# Selecting from crystals that contain nickel by shear modulus

The aim is to find, among 13 crystals that contain nickel, a crystal whose shear modulus is 68.31 GPa within 0.70 GPa. Each candidate is calculated in turn with MEAM in LAMMPS 22 Jul 2025.

The following values of volume per atom for the candidates come from earlier calculations.

\begin{tabular}{lr}
\hline
candidate & volume per atom (Å³) \\
\hline
FeCo8Ni3 (P-31m) & 11.107 \\
Fe3CoNi8 (C2/m) & 11.237 \\
MnFeNi6 (Cmmm) & 11.269 \\
FeCo2Ni (Pmm2) & 11.251 \\
MnFeCoNi2 (Pm) & 11.441 \\
Ni4Pd (C2/m) & 11.831 \\
Ni4Pt3 (C2/m) & 12.825 \\
Mn2Co3Ni3 (P-4m2) & 11.258 \\
Mn2FeCo3Ni6 (Pmm2) & 11.263 \\
Fe2CoNi (P-6m2) & 11.436 \\
MnFe2Co2Ni7 (Pmmm) & 11.256 \\
CrNi3 (P-6m2) & 11.207 \\
MnCo2Ni (Pmma) & 11.216 \\
\hline
\end{tabular}

Earlier results for crystals that contain nickel show that those with a larger volume per atom mostly have a lower shear modulus, and this guides the choice. The first calculation, for Fe2CoNi, gives 70.11 GPa. That is too high, so a crystal with a larger volume per atom comes next: MnFeCoNi2, with 11.441 Å³. It gives 68.00 GPa. This crystal is the one that was looked for, so the search ends here.